Locating a crystal with a specified elastic constant C33 among crystals that contain selenium

Which of the 11 crystals that contain selenium has an elastic constant C33 of 70.4 GPa, to within 2.0 GPa? The elastic constant C33 is calculated for one candidate at a time with PET-OMat-S in UPET 0.3.1. Each candidate's mean nearest-neighbour distance has already been calculated. The values are summarised in the table below.

| candidate | mean nearest-neighbour distance (Å) |
|---|---|
| ZnCd5Te4Se2 (P3m1) | 2.74 |
| PtSn3Se8 (R-3m) | 2.63 |
| Zn2HgTe2Se (P3m1) | 2.63 |
| MgZnSe2 (I-42d) | 2.52 |
| FeAgSeO (R3m) | 2.39 |
| Zn3Hg5Se7S (R3m) | 2.58 |
| Ge3TeSeS (P3m1) | 2.69 |
| Ba2CuSe3 (P-6) | 2.62 |
| MgHgSe2 (P3m1) | 2.64 |
| CdCuSe2 (R3m) | 2.48 |
| NiSe (P4_2/mmc) | 2.33 |

The choice of candidate is guided by earlier results for crystals that contain selenium: in these, the mean nearest-neighbour distance and elastic constant C33 mostly move in opposite directions, so a larger mean nearest-neighbour distance points to a lower elastic constant C33.

For the first candidate, NiSe, the result is 184.5 GPa. Since the value is too high, ZnCd5Te4Se2 is tried next because of its larger mean nearest-neighbour distance of 2.74 Å. Its result is 68.4 GPa. The value is close enough to 70.4 GPa, so this is the crystal required.